# A target density of states near the Fermi level among sheets that contain selenium

Goal: find, among 8 sheets that contain selenium, a crystal whose density of states near the Fermi level is 0.382 states/eV per atom within 0.010 states/eV per atom. Calculations use vdW-DF-cx in SIESTA, one candidate at a time. The table below collects the mean nearest-neighbour distance of each candidate, known from previous calculations.

| candidate | form | mean nearest-neighbour distance (Å) |
|---|---|---|
| HfMoSe4 | single layer | 2.6004 |
| VPt2Se6 | single layer | 2.5390 |
| VMoSe4 | single layer | 2.5174 |
| NbMoSe4 | single layer | 2.5724 |
| Pt3Te2Se4 | 2 layers | 2.6004 |
| HfTaSe4 | 2 layers | 2.6273 |
| ZrTeSe | single layer | 2.7594 |
| ScGeSbSe4 | single layer | 2.7128 |

Earlier results for sheets that contain selenium show that those with a larger mean nearest-neighbour distance mostly have a lower density of states near the Fermi level. This guides the choice among the candidates. For HfMoSe4, the first candidate, the calculated density of states near the Fermi level is 0.556 states/eV per atom. Above target, so the next pick is ScGeSbSe4, whose mean nearest-neighbour distance, 2.7128 Å, is larger. Result: 0.365 states/eV per atom. With the value too low, HfTaSe4 comes next for its smaller mean nearest-neighbour distance of 2.6273 Å, and it gives 0.384 states/eV per atom. Found it. This crystal meets the tolerance after three runs.